Our question: which of 10 films with (001) faces has an electron affinity of 6.277 eV, within 0.200 eV? We calculate the electron affinity for one candidate at a time, with PBE in GPAW 26.7.0. The table below lists the band gap for each candidate. These values come from earlier calculations.

```json
[
  {"candidate": "Ba2PbO4(001)", "crystal structure": "I4/mmm", "film": "6.7 Å", "band gap (eV)": 1.47},
  {"candidate": "BiVO4(001)", "crystal structure": "I4_1/a", "film": "5.9 Å", "band gap (eV)": 2.59},
  {"candidate": "SiO2(001)", "crystal structure": "rutile", "film": "4.0 Å", "band gap (eV)": 1.87},
  {"candidate": "GeO2(001)", "crystal structure": "–", "film": "11 Å, O at the surface", "band gap (eV)": 2.09},
  {"candidate": "ZrO2(001)", "crystal structure": "P2_1/c", "film": "10.6 Å", "band gap (eV)": 3.90},
  {"candidate": "Si(001)", "crystal structure": "diamond", "film": "4.1 Å, H-capped", "band gap (eV)": 2.30},
  {"candidate": "ZnAs(001)", "crystal structure": "Pbca", "film": "3.8 Å", "band gap (eV)": 1.04},
  {"candidate": "Cs2KI3(001)", "crystal structure": "–", "film": "11 Å, Cs at the surface", "band gap (eV)": 3.83},
  {"candidate": "GeSnO4(001)", "crystal structure": "P2_1/c", "film": "7.7 Å", "band gap (eV)": 1.17},
  {"candidate": "SnO2(001)", "crystal structure": "Pa-3", "film": "5.2 Å", "band gap (eV)": 1.03}
]
```

Here a rule from films with (001) faces helps. As the band gap goes up, the electron affinity mostly goes down in these crystals. We choose accordingly.

First up: Si(001). We get an electron affinity of 3.362 eV. With the result below the target, the search moved to SnO2(001), whose band gap is smaller at 1.03 eV, and obtained 6.258 eV. This crystal is the one we were looking for.